# Tuning the mean nearest-neighbour distance of VCu3S4 (P-43m) by share of Cu replaced by Li

Which share of Cu replaced by Li gives VCu3S4 (P-43m) a mean nearest-neighbour distance of 2.2308 Å, within 0.0010 Å? Runs with PBEsol in ABINIT are used to find it. Runs are available only at 0, 33.3, 66.7 and 100 %.

The first setting is 100 %. It gives 2.2590 Å. The starting setting was the most extreme one available. Its value exceeded the target. Settings on the far side do not exist, so the search moved the other way. With 66.7 %, the value is 2.2493 Å.

A straight line through the last two results meets the target near 3 %. The run at 0 % gives 2.2306 Å. The target of 2.2308 Å is reached within the tolerance. The search ends here after three runs.